The goal is a band gap of 1.142 eV for H2C5S2N2 (P2_1/c), with a tolerance of 0.020 eV. We vary the pressure and calculate each case with rVV10 in VASP. Only a fixed set of settings can be run: 0, 2, 4 and 6 GPa.

We start at 0 GPa. The result is 1.497 eV. The first setting tried was the outermost one available. The value it produced was too high. Only one direction is left open. The next run uses 2 GPa and returns 1.345 eV. From the last two points, a straight line predicts the target at roughly 4.7 GPa. At 4 GPa, the nearest available setting, we get 1.236 eV. Drawing a straight line through the last two results, we expect the target near 5.7 GPa. We run at 6 GPa, the closest setting available, and obtain 1.140 eV. That is close enough to 1.142 eV, and we can stop here.

All runs mentioned above are shown in the table below. Their order follows the order of the work.

```
pressure (GPa)	band gap (eV)
0	1.497
2	1.345
4	1.236
6	1.140
```